# Data for NaNO2 (Imm2): minimum direct gap against shear strain between [001] and [100]

The shear strain between [001] and [100] at which the minimum direct gap of NaNO2 (Imm2) comes to 2.575 eV, within 0.004 eV, is sought. Calculations were performed with PBEsol in VASP 6.6.1. No settings other than 0, +1.5, +3 and +4.5 % were considered in the calculations.

First, a run at +3 % is performed, giving 2.519 eV. The value is too low. Since one run does not show which way to go, a second run is made at +1.5 %. It gives 2.552 eV.

By a linear estimate from the last two runs, the target lies at about +0.5 %. The run is made at the nearest available setting, 0 %, and gives 2.575 eV. The target 2.575 eV is thereby reached within the tolerance, and no further runs were made.